Setting the density of Al3Ir (P6_3/mmc) by adjusting the biaxial strain in the (0001) plane

Problem: at which biaxial strain in the (0001) plane does the density of Al3Ir (P6_3/mmc) reach 7.997 g/cm³, within 0.030 g/cm³? I answer this with r2SCAN calculations in the unnamed plane-wave code. The settings available to me are -4.5, -3, -1.5 and 0 %, and nothing in between.

My first calculation is at 0 %, and the result is 7.418 g/cm³. -1.5 % is the next setting I try, because the value is too low and stretching a crystal usually lowers its density. It yields 7.612 g/cm³.

A straight line through the last two runs reaches the target at about -4.5 %. The nearest available setting is -4.5 %, which gives 8.013 g/cm³. The result lies within the tolerance, and I end the search.